Biaxial strain in the (100) plane required for a target mean nearest-neighbour distance in BaSrF4 (P4/mmm)

We want to find the biaxial strain in the (100) plane that brings the mean nearest-neighbour distance of BaSrF4 (P4/mmm) to 2.590 Å, within 0.003 Å. The mean nearest-neighbour distance is calculated with PBE, using Quantum ESPRESSO. Only the settings -1, 0, +1 and +2 % can be used for the calculations.

We start at 0 %, which gives 2.595 Å.

The value so far is too high. Since stretching a crystal usually moves its atoms apart, the next run moves to -1 %, which gives 2.582 Å.

The target of 2.590 Å falls between the results of neighbouring settings -1 % and 0 %. Neither of these is within the tolerance, and there is no setting in between, so the search stops here. The closer of the two is 0 %, with 2.595 Å. On a straight line between the two results, 2.590 Å would be reached at about -0.4 %.